Looking through crystals that contain copper for the right maximum zone-centre phonon frequency without LO shift

We had 13 crystals that contain copper and wanted one with a maximum zone-centre phonon frequency without LO shift of 311 cm⁻¹, give or take 8 cm⁻¹. Each candidate took its own PBEsol calculation in the unnamed code, one after the other. The table below gave the mean atomic mass of each candidate, known before the search started.

```
candidate,mean atomic mass (u)
InCu2Au (P4/mmm),110
CdCu2SiTe4 (I-42m),97
Al3NiCu (P3m1),41
TlCuTe2 (I-42d),131
CuRuW2 (I4/mmm),133
Cu2B2SeS3 (C2),40
TaCuRu2 (Heusler),112
AlCu2Mo (P4/mmm),63
CuPd5Sn6 (P-3m1),109
CuAgSi (P6_3/mmc),67
Sc3AlCu2 (P4/mmm),48
CuAgRu2 (Pmmm),93
Ta3Cu2 (I4/mmm),134
```

The choice was guided by earlier results for crystals that contain copper, where those with a higher mean atomic mass mostly had a lower maximum zone-centre phonon frequency without LO shift. Our first calculation was for CuPd5Sn6 and gave a maximum zone-centre phonon frequency without LO shift of 217 cm⁻¹. The value was too low. Next came CuAgRu2, a crystal with a lower mean atomic mass (93 u), and it gave 239 cm⁻¹. We drew a straight line through the last two points, which hit the target at a mean atomic mass of about 41 u. The closest remaining candidate was Al3NiCu (41 u), and it came out at 386 cm⁻¹. Going by a straight line through the two latest results, we wanted a mean atomic mass near 68 u. That pointed to CuAgSi, with 67 u, which gave 275 cm⁻¹. The linear estimate from the last two results gave a mean atomic mass of about 59 u for the target. Nearest among the rest was AlCu2Mo, at 63 u, with a result of 308 cm⁻¹. So this was the crystal we had been looking for.